# Biaxial strain in the (010) plane needed for a given density in Zn3CdTe2S2 (Cmm2)

We look for the biaxial strain in the (010) plane that brings the density of Zn3CdTe2S2 (Cmm2) to 5.03 g/cm³, within 0.01 g/cm³, using Stillinger-Weber calculations in LAMMPS 22 Jul 2025. Runs are possible only at the following settings: -2, -1, 0, +1 and +2 %.

A first run at 0 % yields 5.15 g/cm³. The result so far is too high. As stretching a crystal usually lowers its density, the search moves to +1 %, which yields 5.08 g/cm³. Drawing a straight line through the last two results puts the target near +1.7 %. The run at +2 %, the nearest setting, gives 5.02 g/cm³. The result is close enough to 5.03 g/cm³, and the search is complete after three runs.